# Screening crystals that contain zinc for a specified minimum direct gap

The aim here is to identify, among 10 crystals that contain zinc, a crystal whose minimum direct gap equals 0.5 eV within 0.1 eV. Candidates are calculated one after another with LDA in SIESTA.

Earlier calculations provide the mean nearest-neighbour distance for every candidate, as given in the following table.

```
candidate             mean nearest-neighbour distance (Å)
CaZn2As2 (P-3m1)                                     2.58
ZnHgS2 (Cm)                                          2.38
ZnGeAsP (I2_12_12_1)                                 2.37
Zn6SeS5 (P3m1)                                       2.32
Zn5Se2S3 (R3m)                                       2.34
MgZn6O7 (C2/m)                                       2.10
Hf2Zn2GeO8 (C2/m)                                    1.96
ZnCd2Se3 (I-4m2)                                     2.51
LiZnAgS2 (I-4m2)                                     2.48
Mg3Zn3Te5Se (P3m1)                                   2.64
```

The choice is guided by a trend in earlier results for crystals that contain zinc: those with a larger mean nearest-neighbour distance mostly show a smaller minimum direct gap.

The first calculation, for LiZnAgS2, gives a minimum direct gap of 0.8 eV. Since the value exceeds the target, the next candidate should have a larger mean nearest-neighbour distance. The choice falls on CaZn2As2 (2.58 Å), which gives 0.5 eV. This identifies the crystal sought, and the search concludes after two runs.